Among 10 point defects in crystals that contain aluminium, we want one whose substitution energy comes to 3.6 eV, within 0.1 eV. The calculations use PET-OMat-S in UPET 0.3.1, one candidate at a time. Before we start, it helps to look at the change in volume per atom of each candidate. These values come from earlier calculations:

| candidate | crystal structure | defect | change in volume (%) |
|---|---|---|---|
| CaAl2 | cubic Laves | Pb-doped, cell of 48 atoms | 1.296 |
| Al2Ga2SbAs3 | Pmm2 | Ge-doped, cell of 32 atoms | -1.349 |
| ZrHfAl4C5 | R3m | Ge-doped, cell of 33 atoms | 0.021 |
| AlSb | zinc blende | Ga-doped, cell of 32 atoms | -0.018 |
| Al7As4P3 | C2 | Mg-doped, cell of 28 atoms | 1.480 |
| ZnAlNO | Pca2_1 | As-doped, cell of 32 atoms | 5.257 |
| TiTaNbAl9 | Fmm2 | Zn-doped, cell of 36 atoms | 0.062 |
| BaAl4 | I4/mmm | Ge-doped, +1.5% biaxial strain in the (001) plane, cell of 25 atoms | -0.349 |
| AlCu | C2/m | Ni-doped, cell of 30 atoms | -0.618 |
| Sr3AlO4F | I4/mcm | K-doped, cell of 36 atoms | 1.285 |

To choose well, we use what earlier results show for point defects in crystals that contain aluminium, namely that a larger change in volume per atom mostly comes with a higher substitution energy.

First we calculate Ge-doped ZrHfAl4C5 and get a substitution energy of 0.7 eV.

To bring the value up, we go to a crystal with a larger change in volume per atom: As-doped ZnAlNO, at 5.257 %. This gives 3.6 eV.

This crystal meets the target of 3.6 eV, so no more candidates need to be checked. In total the search took two runs.